### Looking through crystals with the Heusler structure that contain molybdenum for a given elastic constant C11

Out of 10 crystals with the Heusler structure that contain molybdenum, we look for one with an elastic constant C11 of 324.35 GPa, within 8.00 GPa, and compute the elastic constant C11 one candidate at a time with PET-OMAD-S in UPET. Earlier calculations tell us the formation energy of all the candidates. Let us write them down.

| candidate | formation energy (eV/atom) |
|---|---|
| TiNbMo2 | −0.0837 |
| Ta2CdMo | 0.2678 |
| TiTaMo2 | −0.1120 |
| NbWMo2 | −0.0909 |
| RuWMo2 | 0.1711 |
| TaWMo2 | −0.1236 |
| LiTa2Mo | 0.1844 |
| TaNbMo2 | −0.1358 |
| AlRu2Mo | −0.3094 |
| Ta2ZnMo | 0.0451 |

We lean on a trend from earlier results. In crystals with the Heusler structure that contain molybdenum, the ones with a higher formation energy mostly show a lower elastic constant C11, and that tells us where to look. We begin with LiTa2Mo and get 220.08 GPa. Too low. We move to a lower formation energy and take TiNbMo2, whose formation energy is −0.0837 eV/atom. It gives 260.60 GPa. Since we're below the target, we try AlRu2Mo, with its lower formation energy of −0.3094 eV/atom. It gives 321.12 GPa. That matches what we want, so this crystal is our answer.